This search aimed to find the share of Pb replaced by Sn that brings the band gap of MgPbSeS (R3m) to 0.87 eV, within 0.03 eV. All runs used PBE in SIESTA. Only the settings 0, 33.3, 66.7 and 100 % were available for the runs.

Starting at 0 %, we obtained 0.93 eV. After the first run at the end of the range gave too high a value, the only settings left were on one side of it. We ran 33.3 % next. The result was 0.77 eV. Results for 0 % and 33.3 %, two neighbouring settings, enclosed the target of 0.87 eV. Both lay outside the tolerance, so the search stopped without a match. Of the two, 0 % was closer with 0.93 eV, and a linear estimate put the target at about 12 %.